Searching crystals of space group I4/mcm for one with the wanted band gap

To find a crystal with a band gap of 3.231 eV (within 0.200 eV) among 9 crystals of space group I4/mcm, I ran G0W0@PBE calculations in VASP 6.6.1, one candidate after another. I should mention that the crystal structures were relaxed beforehand with PBE, not with the method used here.

The table below lists each candidate together with its mean atomic mass, known beforehand.

```
candidate  mean atomic mass (u)
NaInTe2                   98.25
GaTlTe2                  132.33
LaAlO3                    42.78
AlInO3                    37.96
LiInTe2                   94.24
SrSnO3                    50.87
YAlO3                     32.78
SrTiO3                    36.70
KHF2                      19.53
```

I chose candidates with one trend in mind: in earlier results for crystals of space group I4/mcm, those with a higher mean atomic mass tend to have a smaller band gap.

The first candidate was AlInO3, with a band gap of 1.633 eV.

Being below the target, this pointed towards a lower mean atomic mass, so I took KHF2 next, with a mean atomic mass of 19.53 u, and got 10.977 eV.

Fitting a straight line to the last two results gives a mean atomic mass of 34.81 u or so for the target. Among the rest, SrTiO3 is closest at 36.70 u, and its value came to 3.355 eV.

So this is the crystal in question, and the search ended after three runs.